We want the volume per atom of CuPt (P4/mmm) to be 13.697 Å³, within 0.020 Å³. The question is which pressure gives this. Calculations with CHGNet 0.3.0 in the chgnet package answer it. The runs can be done at 0, 1.5, 3, 4.5 and 6 GPa. No other settings are possible.

We start at 0 GPa. The result is 13.912 Å³. The value so far is too high. We know that pressure lowers the volume per atom. So the next setting is 1.5 GPa, on the side this points to. It gives 13.797 Å³. Draw a straight line through the last two results. It meets the target near 2.8 GPa. We run at 3 GPa, the closest setting. The result is 13.706 Å³. That is within the tolerance, and no further run is needed.